We search 8 crystals of three elements for one with a minimum direct gap of 3.7 eV, allowing 0.1 eV either way. Each candidate is calculated on its own, with PBE+D3(BJ) in GPAW 26.7.0. Before these calculations, the crystal structures had been relaxed with a different method, r2SCAN+D3(BJ).

We already have the mean atomic mass for all candidates, as listed here:

| candidate | mean atomic mass (u) |
|---|---|
| Sb4Te3Se3 (Pm) | 111 |
| AlB6N7 (Fmm2) | 14 |
| CuTe2I (P2_1/c) | 111 |
| Sn2SeS3 (C2/m) | 69 |
| ZnIn2S4 (P6_3mc) | 60 |
| Ge2CO2 (I-4m2) | 38 |
| Bi2Te2Se (R3m) | 150 |
| BiSb5Te9 (Cm) | 131 |

To choose well, we use what earlier results show for crystals of three elements, namely that a higher mean atomic mass mostly comes with a smaller minimum direct gap.

1. The first candidate is CuTe2I, which gives 0.8 eV.
2. That is too low, so next we try a crystal with a lower mean atomic mass: AlB6N7, whose mean atomic mass is 14 u. It gives 3.7 eV.

This crystal meets the target of 3.7 eV, so no more candidates need to be checked. In total the search took two runs.